Data on MgZn2O3 (Cm): band gap versus share of Zn replaced by Cd

At which share of Zn replaced by Cd does the band gap of MgZn2O3 (Cm) come to 1.5 eV, within 0.1 eV? The question was answered with PBEsol calculations carried out in VASP. Runs are available at 0, 25, 50, 75 and 100 % and at no other settings, which means the setting in question can only be one of these.

The first run, at 100 %, gives 0.5 eV. With the first run placed at an extreme setting and its result too low, the remaining choices all lay on one side of it. The search therefore continued with 50 %, and the result there was 0.9 eV. The change went the right way but fell short, and a run further along, at 0 %, yields 1.5 eV. Since the value is within the tolerance, the search ends at this run, having used three runs in total.